Question: at which pressure does the lattice parameter c of Ga4Sb3As (Cm) reach 7.37 Å, within 0.01 Å? Calculations with MACE-MPA-0 in MACE answer it. Only the settings 0, 0.5, 1, 1.5 and 2 GPa are available for runs.

The first run, at 1.5 GPa, gives 7.40 Å.

The result so far is too high. As pressure usually shortens the lattice parameters, the search moves to 2 GPa, which yields 7.38 Å. This matches the target of 7.37 Å within the tolerance, so the search ends after two runs.